For KTaO3 (cubic perovskite), we look for the pressure that gives a band gap of 2.42 eV (within 0.03 eV). Calculations with PBE in the unnamed code will tell us. Runs are possible at -2, -1, 0, 1.8, 3, 4.2, 7, 9, 15, 18, 30, 45, 50, 60, 75 and 100 GPa, and at no other setting.

Our starting point is 0 GPa. There the value is 2.17 eV. The result lies below the target. One run gives no direction, so we test 3 GPa. That gives 2.21 eV.

Draw a straight line through the last two runs. It reaches the target at about 18.7 GPa. The nearest available setting is 18 GPa. It gives 2.35 eV. Fit a straight line to the last two points. The target falls at roughly 25.5 GPa. So we run at 30 GPa, the nearest setting. We get 2.44 eV. This is close enough to the target of 2.42 eV. We stop here.